We seek the biaxial strain in the (001) plane at which BaFeCoAs2 (I-4m2) has a mean nearest-neighbour distance of 2.5087 Å, within 0.0020 Å. The calculations use PBEsol in GPAW 26.7.0. The available settings are -2, -1, 0, +1 and +2 %. No others can be used.

At −2 %, the first run yields 2.4949 Å. The value so far is too low. We know that stretching a crystal usually moves its atoms apart. The next setting is therefore 0 %. It gives 2.5091 Å. This is close enough. The search is complete after two runs. Interpolated between runs, the exact target of 2.5087 Å lies near −0.06 %.